We search for the strain along [110] under uniaxial stress that brings the transverse strain of BP (zinc blende) to 0.12 % within 0.02 %, using HSE06 in VASP. The setup permits calculations at -2, -1, +1 and +2 % and at no other settings.

The first run, at +1 %, gives −0.11 %. The current result is too low, and a crystal that is stretched in one direction usually shrinks across it. The search therefore tries −1 % next and obtains 0.11 %. The result lies within the tolerance, which ends the search after two runs.